The aim here is to find, among 8 crystals that contain oxygen, one with a minimum direct gap of 2.95 eV to within 0.10 eV. Each candidate gets its own r2SCAN0 calculation in the unnamed plane-wave code, one after the other. We already have the mean nearest-neighbour distance for all candidates from earlier work, as follows.

```
candidate          mean nearest-neighbour distance (Å)
HfSiO4 (I4_1/amd)                               1.6959
WO3 (P4/nmm)                                    1.7995
HfSnO4 (I4_1md)                                 2.0525
Cs2Sn2O3 (R-3m)                                 2.3689
Cs2Ge2O3 (R-3m)                                 2.2299
SnO2 (rutile)                                   2.0410
TiSnO4 (I4_1md)                                 1.9574
Cs2Pb2O3 (R-3m)                                 2.4503
```

Among crystals that contain oxygen, a larger mean nearest-neighbour distance has mostly gone with a smaller minimum direct gap in earlier results, so that is our guide here. The first candidate is HfSiO4, and it gives 8.90 eV. To bring the value down to the target, we chose a crystal with a larger mean nearest-neighbour distance, namely Cs2Pb2O3 at 2.4503 Å. The result is 2.88 eV. This crystal meets the target of 2.95 eV, which completes the search.